The goal is a strain normal to the plane of 0.7 %, within 0.1 %, for Mg2Zn2SeS3 (P3m1). The setting to adjust is the biaxial strain in the (0001) plane, and each run uses PBEsol in VASP 6.6.1. For this exercise, the available settings are limited to -1.6, -0.8, +0.8 and +1.6 %.

A first calculation at +0.8 % yields -0.6 %. So far the result is too low, and it is known that a crystal that is stretched in a plane usually gets thinner across it. The search therefore continues with -1.6 % and obtains 1.3 %. A straight line through the last two runs reaches the target at about -0.84 %. The nearest available setting is -0.8 %, which gives 0.6 %. Since this is within the tolerance, no further runs are needed. In total the search took three runs.